# Adjusting strain along [11-20] under uniaxial stress to reach a set band gap for Al2O3 (R3m)

The strain along [11-20] under uniaxial stress is sought at which Al2O3 (R3m) has a band gap of 4.82 eV (tolerance 0.01 eV). Runs are done with r2SCAN in VASP. The crystal structures were relaxed with PBE beforehand. Only -1.5, -0.75, 0, +0.75 and +1.5 % are available as settings for the runs.

Starting at 0 %, the result is 4.79 eV. The result lies below the target. A second run at +0.75 % is made to find the direction and yields 4.76 eV. By a linear estimate the target lies at about -0.75 %. The nearest setting, -0.75 %, is run next and gives 4.82 eV. This agrees with the target within tolerance, which ends the search.